Selection by Young's modulus within a set of crystals of space group Cm that contain phosphorus

The goal is to find, among 10 crystals of space group Cm that contain phosphorus, a crystal with a Young's modulus of 75.2 GPa. A deviation of 1.0 GPa is accepted. The Young's modulus of each candidate is computed separately with SevenNet-l3i5 in SevenNet.

The mean nearest-neighbour distance of each candidate is known from earlier calculations. The values are listed below.

| candidate | mean nearest-neighbour distance (Å) |
|---|---|
| AlGa2In2As4P | 2.49 |
| AlGaIn3P3N2 | 2.17 |
| GaIn5Sb2As3P | 2.63 |
| Al3SbAsP | 2.47 |
| Ga5InSb3P3 | 2.49 |
| GaIn5Sb4AsP | 2.69 |
| GaIn5SbAs4P | 2.61 |
| Ga5InSb3As2P | 2.53 |
| Al2GaAsP2 | 2.39 |
| AlIn2B2P5 | 2.11 |

For crystals of space group Cm that contain phosphorus, earlier results link the mean nearest-neighbour distance and the Young's modulus. Where the mean nearest-neighbour distance is larger, the Young's modulus is mostly lower. This guides the selection.

The calculation for AlGaIn3P3N2 comes first. It yields 82.8 GPa. This is too high. A crystal with a larger mean nearest-neighbour distance is next: Al2GaAsP2, with 2.39 Å. It gives 96.1 GPa. Al2GaAsP2 does not follow the rule of thumb. Its result lies further from the target, so other factors besides mean nearest-neighbour distance matter. To bring the value down, the search moved to a larger mean nearest-neighbour distance: GaIn5Sb2As3P, with 2.63 Å, gave 53.1 GPa. The value is below the target. The next candidate needs a smaller mean nearest-neighbour distance. Al3SbAsP has 2.47 Å and gives 75.1 GPa. The tolerance is met by this crystal. The search took four runs in total.